This section determines the share of Br replaced by Cl required for Cs2InAgBr6 (Fm-3m) to reach a mean nearest-neighbour distance of 2.88 Å within 0.01 Å. All runs were performed in VASP 6.6.1 at the PBEsol level. Only the settings 0, 16.7, 66.7, 83.3 and 100 % can be used for the runs.

Starting at 0 % gave 2.93 Å. A value that was too high was obtained with the first run, which used an extreme setting. Settings on one side only are left to be tried. 66.7 % was run next and yielded 2.81 Å. Joining the last two results by a straight line puts the target at roughly 28 %. At 16.7 %, the nearest available setting, the result was 2.88 Å. The target of 2.88 Å is thereby met within the tolerance, and the search was stopped.